Problem: which of 11 crystals that contain gallium has a band gap of 1.4 eV, within 0.1 eV? The band gap is calculated with PBE+D3 in GPAW 26.7.0, one candidate at a time. All structures come from an earlier relaxation with PBEsol, a different method. For all candidates, the mean atomic mass is given below:

```
candidate       structure  mean atomic mass (u)
AlGa2As2P           I-4m2                 57.87
Al2Ga2In4SbAs7       Amm2                 81.18
Al5GaN6              P31m                 24.06
Ga3AsP2            Cmc2_1                 57.67
GaInSb2               R3m                107.02
AlGa2P3                Cm                 43.23
Ga2AsP              I-42d                 61.34
AlGaPN                 Cm                 35.42
Ga2In2AsP3             Pm                 67.12
Ga2Sb2As3P             Cm                 79.84
Al5GaAs6             P31m                 54.51
```

Among crystals that contain gallium, a higher mean atomic mass has mostly gone with a smaller band gap in earlier results, so the search uses this as a guide.

1. First comes Al2Ga2In4SbAs7. Its band gap is 0.2 eV.
2. The result lies below the target, so Ga3AsP2, whose mean atomic mass is lower at 57.67 u, is tried. It gives 1.2 eV.
3. From the last two results, a linear estimate points to a mean atomic mass of about 52.97 u. Of the remaining crystals, Al5GaAs6, at 54.51 u, is nearest. It gives 1.4 eV.

Since this result meets the target within the tolerance, this crystal is the answer.